The question addressed here is the pressure needed for the Fermi velocity of Ni3Sn (Fm-3m) to reach 5.015 ×10⁵ m/s within 0.020 ×10⁵ m/s. It is answered by LAK calculations run in VASP. All calculations start from structures relaxed beforehand with r2SCAN. Calculations are available only at 0, 4, 8 and 16 GPa.

Beginning at 4 GPa, the calculation returns 4.902 ×10⁵ m/s. This is too low, and a single run does not show which direction raises it, so a second run is made at 0 GPa. It gives 4.786 ×10⁵ m/s.

A straight line through the previous two results crosses the target at about 7.9 GPa. Taking the nearest available setting, 8 GPa, yields 5.012 ×10⁵ m/s. This meets the target 5.015 ×10⁵ m/s within the tolerance, and no further run is needed.

Every run mentioned above appears in the following table, ordered as the runs were carried out.

| pressure (GPa) | mean Fermi velocity (×10⁵ m/s) |
|---|---|
| 4 | 4.902 |
| 0 | 4.786 |
| 8 | 5.012 |